We are looking for a crystal among 13 films that contain indium whose surface energy is 1.95 J/m², give or take 0.05 J/m². Each candidate is calculated separately with PET-OMat-S in UPET.

For each candidate, the mean nearest-neighbour distance is known from previous calculations:

| candidate | crystal structure | film | mean nearest-neighbour distance (Å) |
|---|---|---|---|
| Al2InAs2P(100) | Imm2 | 6.1 Å | 2.46 |
| InAs(110) | zinc blende | 19.4 Å | 2.67 |
| GaIn4Sb3As2(11-20) | R3m | 9.0 Å | 2.70 |
| Ga2In3(100) | I4/mmm | 6.9 Å | 2.98 |
| InAgSn(010) | Cm | 8.5 Å | 2.91 |
| Al2InP3(11-20) | P3m1 | 7.9 Å | 2.38 |
| InAg3(10-10) | P-3m1 | 5.2 Å | 2.85 |
| Ga2InN3(100) | Cmc2_1 | 5.0 Å | 1.92 |
| Ga3In2SbAs4(010) | Cm | 6.3 Å | 2.54 |
| CuInS2(110) | I-42d | 9.9 Å | 2.32 |
| Al2Ga2InAs5(11-20) | R3m | 4.1 Å | 2.45 |
| YSc3In2N6(100) | C2/m | 14.6 Å | 2.21 |
| GaIn4P5(11-20) | R3m | 4.1 Å | 2.46 |

Earlier results for films that contain indium show that those with a larger mean nearest-neighbour distance mostly have a lower surface energy. We use this to guide the choice.

Our first candidate, Al2InAs2P(100), gives a surface energy of 0.69 J/m². The value is below the target, so we go to a smaller mean nearest-neighbour distance. YSc3In2N6(100), with 2.21 Å, gives 1.97 J/m². That matches the target within the tolerance, and the search ends with this crystal.